**Finding the biaxial strain in the (11-20) plane at which CrF6 (R-3) reaches a chosen density**

Our question concerns CrF6 (R-3): what biaxial strain in the (11-20) plane brings its density to 3.37 g/cm³, give or take 0.01 g/cm³? To find out, we run r2SCAN+rVV10 calculations in VASP. For this task, the runs have been set up at -0.75, 0, +0.75 and +1.5 % and at no other settings.

We begin with a run at +0.75 %, which gives 3.33 g/cm³. Our current result is too low, and we know that stretching a crystal usually lowers its density. This tells us which side of the range to search, and the next run, with 0 %, gives 3.37 g/cm³. That is close enough to the target of 3.37 g/cm³, and the search stops after two runs.